### Protocol: finding a chosen density of states near the Fermi level within a set of crystals that contain strontium

Out of 10 crystals that contain strontium we seek one whose density of states near the Fermi level is 0.21 states/eV per atom to within 0.03 states/eV per atom, computing the density of states near the Fermi level for one candidate at a time with SCAN in VASP.

The table below summarises the volume per atom for each candidate, taken from earlier calculations.

| candidate | structure | volume per atom (Å³) |
|---|---|---|
| SrMg2InSn | I4mm | 27.5 |
| K3Sr | Cu3Au type | 69.7 |
| SrAl2Si2 | P-3m1 | 22.5 |
| SrGa2Ag3 | P6/mmm | 20.5 |
| SrSi2Pb2 | P-3m1 | 29.0 |
| Cs3Sr | Cu3Au type | 94.6 |
| BaSrHfNbO6 | F-43m | 13.7 |
| SrPd2Ge2 | I4/mmm | 19.7 |
| SrHg | CsCl type | 30.5 |
| SrTl | CsCl type | 32.7 |

In earlier results for crystals that contain strontium, those with a larger volume per atom mostly also had a higher density of states near the Fermi level. This trend is used to decide which candidate to try next. The first run is for SrGa2Ag3 and gives 0.46 states/eV per atom. The value is too high, so the search turns to a smaller volume per atom: BaSrHfNbO6, at 13.7 Å³, gives 0.22 states/eV per atom. This value satisfies the tolerance, and the search among the crystals stops with this one.